Target: a density of states near the Fermi level of 1.09 states/eV per atom for TaNbCo6 (P4/mmm), within 0.01 states/eV per atom, set by strain along [001] under uniaxial stress. Runs use PBEsol in VASP 6.6.1. Runs can be performed at 0, +1.5, +3 and +4.5 % and at no other setting.

First run: 0 %, with 0.99 states/eV per atom. The first run used an extreme setting and gave a value that is too low, which leaves settings on one side only. The next is +3 %, giving 1.05 states/eV per atom. A straight line through the last two runs reaches the target at about +5.0 %. The nearest available setting, +4.5 %, gives 1.11 states/eV per atom. No setting meets the tolerance. The target 1.09 states/eV per atom lies between the results for +3 % and +4.5 %, but neither is close enough. The nearest is +4.5 %, with 1.11 states/eV per atom. Linear interpolation reaches the target at about +4.0 %.